# The effective electron mass of crystals that contain gallium and a search for a target value

We look for an effective electron mass of 0.50 mₑ, within 0.02 mₑ, among 15 crystals that contain gallium. The effective electron mass is calculated with LDA in VASP 6.6.1, one candidate at a time. The structures used here come from an earlier relaxation with PBE.

The table below lists the minimum direct gap for every candidate, taken from earlier calculations.

```
candidate    structure  minimum direct gap (eV)
Ga4Te2SeS           Pm                      1.1
Ga2Se3              Cc                      0.8
Sc2Ga3InN6        P3m1                      0.8
GaPO4           P3_121                      4.4
AlGaO3             R-3                      3.9
AlGaSeO6       P-42_1m                      0.4
AlGa2In2P5         R3m                      0.7
Al3GaS6             R3                      1.9
Al3Ga2AsP4         R3m                      1.2
Al3GaIn2N6        P3m1                      1.0
Y2GaInO6         P-6m2                      2.4
Al3GaO6             Cm                      3.6
Al2Ga2InAs5         Cm                      0.4
Al3GaIn2P6        P3m1                      1.0
AlGaWO6        P-42_1m                      1.2
```

Earlier results give us a rule of thumb for crystals that contain gallium. When the minimum direct gap is larger, the effective electron mass is mostly larger too. This guides which candidate we try.

First up is Ga2Se3, with an effective electron mass of 0.12 mₑ. This is too low, so we go to a crystal with a larger minimum direct gap. That is Al3GaO6, with 3.6 eV. Its result is 0.36 mₑ. Too low. The next candidate should have a larger minimum direct gap. We choose GaPO4, whose minimum direct gap is 4.4 eV, and get 0.51 mₑ. That is close enough to 0.50 mₑ. This crystal is the one we wanted.